At which biaxial strain in the (001) plane does the density of Ba2ZrTiO6 (Fm-3m) reach 6.19 g/cm³, within 0.02 g/cm³? Calculations with PBEsol in the unnamed plane-wave code answer this. Runs could be performed at -2, -1, 0, +1 and +2 % and at no other settings.

The first run, at -2 %, gives 6.45 g/cm³. The value so far was too high. Since stretching a crystal usually lowers its density, the next run moved to 0 %, which gave 6.27 g/cm³. By a linear estimate from the last two runs, the target lies at about +0.9 %. At +1 %, the nearest setting available, the value is 6.19 g/cm³. The result falls within the tolerance, which concluded the search.